Crystals that contain aluminium: crystal with a given longitudinal speed of sound

Question: which of the 13 crystals that contain aluminium has a longitudinal speed of sound of 5.3 km/s, within 0.2 km/s? The longitudinal speed of sound is calculated with PET-OMat-S+D3(BJ) in UPET, one candidate at a time. The volume per atom of each candidate is known from earlier calculations:

```
candidate          volume per atom (Å³)
Al4Sb2AsP (I-42m)                 25.08
Al3GaCd2Se8 (C2)                  25.36
AlIn3Sb3P (R3m)                   30.90
Al5Sb3Te3 (Pmm2)                  30.23
AlN (NiAs type)                    8.38
Al3GaIn2Sb6 (C2)                  30.89
ScAl4Ga2InP8 (Pm)                 21.44
AlInBN3 (P2_1)                     9.92
Al6TeO12 (R-3)                     9.19
AlGa2In2P5 (C2)                   22.21
AlGaCuAgTe4 (I-4)                 28.49
AlGa3Ru2 (C2)                     13.87
Al2InSbP2 (Imm2)                  24.33
```

Earlier results for crystals that contain aluminium show that those with a larger volume per atom mostly have a lower longitudinal speed of sound. This guides the choice among the candidates. The first candidate is Al3GaIn2Sb6. Its longitudinal speed of sound: 4.0 km/s. The result falls short of the target. Next: Al3GaCd2Se8, whose volume per atom is smaller (25.36 Å³). Result: 3.7 km/s. Result for Al3GaCd2Se8: further from the target, against expectation from volume per atom. The search continues nonetheless. Since the last result is too low, the next candidate has a smaller volume per atom: ScAl4Ga2InP8, at 21.44 Å³, giving 6.2 km/s. Linear estimate from the last two results: volume per atom about 22.85 Å³. Closest remaining candidate: AlGa2In2P5, at 22.21 Å³. Result: 5.6 km/s. Since the last result is too high, the next candidate has a larger volume per atom: Al2InSbP2, at 24.33 Å³, giving 5.2 km/s. This crystal is the one sought, and the search ends.